Finding the strain along [001] under uniaxial stress that gives TeO2 (P4_12_12) a set uniaxial stress

We calculate the uniaxial stress of TeO2 (P4_12_12) with PBEsol in Quantum ESPRESSO 7.5 at several values of the strain along [001] under uniaxial stress until it equals 1.999 GPa within 0.200 GPa. Runs can be made at -2, -1, +1 and +2 % only.

The run at -1 % comes out at -1.299 GPa.
So far the value is too low, and more stretching needs more tensile stress. This points to +2 %, giving 2.060 GPa.
The target of 1.999 GPa is met within the tolerance, and the search stops here.